# Setting the maximum gap near the Fermi level of Mg3ZnO4 (Pmmm) by share of Mg replaced by In

I ran PBEsol in VASP 6.6.1 to find the share of Mg replaced by In at which Mg3ZnO4 (Pmmm) reaches a maximum gap near the Fermi level of 1.34 eV. The tolerance was 0.08 eV. The settings available to me are 0, 4.17, 8.33 and 16.67 %, and nothing in between.

At 0 %, the first result is 2.90 eV. My first run sat at the very end of the available settings. Its value came out too high. So the search can only move in one direction. I ran 4.17 % next. The result is 2.38 eV. That step went the right way but not far enough. So I went further, to 16.67 %. It gives 1.39 eV. This is close enough to 1.34 eV. The search ends after three runs.